**A search through crystals that contain rhodium for a given transverse speed of sound**

The task is to pick out, among 11 crystals that contain rhodium, one with a transverse speed of sound of 2.4 km/s, within 0.1 km/s. Each candidate is calculated in turn with SevenNet-0 in SevenNet.

What earlier calculations tell us about the mean nearest-neighbour distance of the candidates is summarised in this table.

| candidate | mean nearest-neighbour distance (Å) |
|---|---|
| Fe2Rh2N (P4/mmm) | 2.10 |
| AlAgRhRu (F-43m) | 2.69 |
| Al2NiRh (P4/mmm) | 2.56 |
| Nb6CoRh (Pm-3) | 2.61 |
| NbCo3Rh3W (P-4m2) | 2.63 |
| CoNiRh (P3m1) | 2.51 |
| ThAlRh (P-62m) | 2.82 |
| RhIr2Mo (P3m1) | 2.73 |
| LiLuRhSb (F-43m) | 2.85 |
| Co7Rh3Ru2 (P321) | 2.53 |
| Rh2SiGe (Pmc2_1) | 2.44 |

The choice is guided by a trend seen in earlier results for crystals that contain rhodium: those with a larger mean nearest-neighbour distance mostly have a lower transverse speed of sound. The first candidate is RhIr2Mo, and its transverse speed of sound comes out at 1.9 km/s. That is too low, so the next candidate should have a smaller mean nearest-neighbour distance: Co7Rh3Ru2, with 2.53 Å. It gives 2.2 km/s. On a linear estimate from the last two results, the target lies at a mean nearest-neighbour distance near 2.40 Å. Rh2SiGe, with 2.44 Å, is the closest of the remaining crystals and gives 2.2 km/s. The result falls short, which calls for a crystal with a smaller mean nearest-neighbour distance. The choice falls on Fe2Rh2N, at 2.10 Å, and the calculation gives 2.5 km/s. This result is close enough to the target of 2.4 km/s, which makes this crystal the one sought.